### Searching crystals of three elements for a wanted maximum zone-centre phonon frequency without LO shift

Question: which of 14 crystals of three elements reaches a maximum zone-centre phonon frequency without LO shift of 242.77 cm⁻¹, to within 20.00 cm⁻¹? Candidates are run one after another with PBE in GPAW 26.7.0.

Earlier calculations have already provided the bulk modulus for all candidates. They are:

```
candidate              bulk modulus (GPa)
Li4Br3Cl (Pm-3m)                    27.83
Sr4As2O (I4/mmm)                    46.59
AlGaBi2 (P3m1)                      37.78
LaAl3Ni (I4mm)                      85.80
TaVP2 (Imm2)                       188.24
HgAl2Se4 (spinel)                   62.36
GeCO4 (F-43m)                      152.41
In4CuAg (I422)                      56.86
Hg2As3I (C2/c)                      32.91
Al4PN3 (P-43m)                     149.19
AlGa2As3 (I-4m2)                    64.22
ScAlN2 (P4/mmm)                    215.49
CuInS2 (R-3m)                       58.02
PtMoSi (half-Heusler)              186.52
```

The choice is guided by earlier results for crystals of three elements, where the maximum zone-centre phonon frequency without LO shift is mostly higher when the bulk modulus is higher.

1. A first calculation for Li4Br3Cl gives a maximum zone-centre phonon frequency without LO shift of 205.88 cm⁻¹.
2. Since that is too low, we pick AlGaBi2, whose bulk modulus is higher at 37.78 GPa. Its result is 269.87 cm⁻¹.
3. That is too high, so next comes a crystal with a lower bulk modulus: Hg2As3I, at 32.91 GPa. It gives 247.92 cm⁻¹.

So this is the crystal we were looking for.